This search targets a density of 3.41 g/cm³, within 0.01 g/cm³, for B8PN7 (Cm). The variable is the strain along [100] under uniaxial stress, and PET-MAD-S 1.6 calculations in UPET supply each value. Runs are available at -1.6, -0.8, 0, +0.8 and +1.6 % and at no other settings.

At −0.8 %, the first calculation yields 3.45 g/cm³.

The value so far is too high. Since stretching a crystal usually lowers its density, the search moves to 0 %, which gives 3.43 g/cm³.

The two most recent runs define a straight line that meets the target at about +0.80 %. The run at +0.8 %, the nearest available setting, gives 3.41 g/cm³.

The value now falls within the tolerance, which ends the search after three runs.

The following table collects each run in turn, from first to last.

| strain (%) | density (g/cm³) |
|---|---|
| −0.8 | 3.45 |
| 0 | 3.43 |
| 0.8 | 3.41 |